Dependence of the volume per atom of Si3N4 (I-43d) on biaxial strain in the (110) plane

Sought: the biaxial strain in the (110) plane that gives Si3N4 (I-43d) a volume per atom of 9.275 Å³ ± 0.030 Å³. Method: PBEsol. Program: SIESTA 5.4.2. Calculations are available only at -4.5, -3, -1.5 and 0 %.

Run 1: 0 %, result 9.682 Å³. It is known that stretching a crystal usually gives it more volume. As the value so far is too high, the search continued with -3 %. The result was 9.258 Å³. At -3 %, with 9.258 Å³, the target of 9.275 Å³ is met after two runs. Exactly 9.275 Å³ corresponds, by interpolation between the runs, to about -2.88 %.